At which share of S replaced by Se does the lattice parameter b of Na5InS4 (P2_1/m) come to 9.2344 Å, within 0.0100 Å? Calculations with vdW-DF-cx in SIESTA 5.4.2 answer the question. The data set contains runs at 0, 37.5, 50, 87.5 and 100 % only.

At 0 %, the first calculation yields 8.9118 Å. The search opens at the extreme setting, and the result falls short of the target. Settings on one side are all that is left, and the next run, at 37.5 %, yields 9.0913 Å. From a linear estimate through the last two points, the target lies near 67 %. We take 50 %, the nearest setting, and get 9.2072 Å. The last step goes the right way but not far enough, so the next run moves on to 87.5 %. It gives 9.2801 Å. Between 50 % and 87.5 % the result passes the target of 9.2344 Å, but both values stay outside the tolerance and no further setting is available. The best result is 9.2072 Å, at 50 %. A straight line through the two results reaches the target at about 64 %.